**A crystal with a target maximum zone-centre phonon frequency without LO shift among crystals of space group C222**

The aim is to find which of 13 crystals of space group C222 has a maximum zone-centre phonon frequency without LO shift of 314 cm⁻¹, within 30 cm⁻¹. The maximum zone-centre phonon frequency without LO shift is calculated for one candidate at a time, with SevenNet-0 in SevenNet. The table below gives the known mean atomic mass for every candidate.

\begin{tabular}{lr}
\hline
candidate & mean atomic mass (u) \\
\hline
W2MoSi6 & 70.2 \\
Fe5Ni3 & 56.9 \\
Zr2GeO6 & 39.0 \\
Ti3TaO8 & 37.7 \\
Ti2GeO6 & 29.4 \\
In6AsP5 & 76.6 \\
Al4Ga2As4PN & 49.3 \\
AuPdSn8 & 125.3 \\
Ti3WO8 & 38.0 \\
CoAuSn8 & 120.6 \\
TaNbV2O8 & 42.0 \\
Ti3VO8 & 26.9 \\
Hf2GeO6 & 58.4 \\
\hline
\end{tabular}

Earlier results for crystals of space group C222 point to a relation between mean atomic mass and maximum zone-centre phonon frequency without LO shift. A higher mean atomic mass mostly comes with a lower maximum zone-centre phonon frequency without LO shift. The search is guided by this relation.

The search starts with TaNbV2O8, which gives 811 cm⁻¹.

The result is above the target. The next candidate, In6AsP5, has a higher mean atomic mass of 76.6 u and gives 321 cm⁻¹.

With this result, the target of 314 cm⁻¹ is met within the tolerance. The crystal sought has thus been found.